**Screening crystals of space group Imm2 by estimated Vickers hardness**

Which of 10 crystals of space group Imm2 has an estimated Vickers hardness of 8.1 GPa, within 0.2 GPa? We calculate the estimated Vickers hardness for one candidate at a time, using MACE-MPA-0 in MACE. For each candidate, the formation energy is already known from earlier calculations. The table shows these values.

| candidate | formation energy (eV/atom) |
|---|---|
| Al3P2N | -0.7874 |
| In3As2P | -0.2464 |
| SiSn | 0.2104 |
| B3PN2 | -0.4401 |
| Al2In3P5 | -0.3863 |
| Ge5Sn3C2 | 0.4613 |
| Al3Ga2As4P | -0.4506 |
| Si4Ge3Sn3 | 0.1027 |
| GaIn2AsN2 | -0.0629 |
| In3SbP2 | -0.1769 |

The choice was guided by earlier results for crystals of space group Imm2. In that group, those with a higher formation energy mostly have a lower estimated Vickers hardness.

First we calculate Si4Ge3Sn3. It gives 3.4 GPa. The value is too low, so the next crystal needs a lower formation energy. We try In3As2P (-0.2464 eV/atom) and get 3.6 GPa. The result is below the target. The next candidate should have a lower formation energy. We choose Al3P2N, at -0.7874 eV/atom. It gives 8.2 GPa. That matches the target of 8.1 GPa within the tolerance. The search ends with this crystal.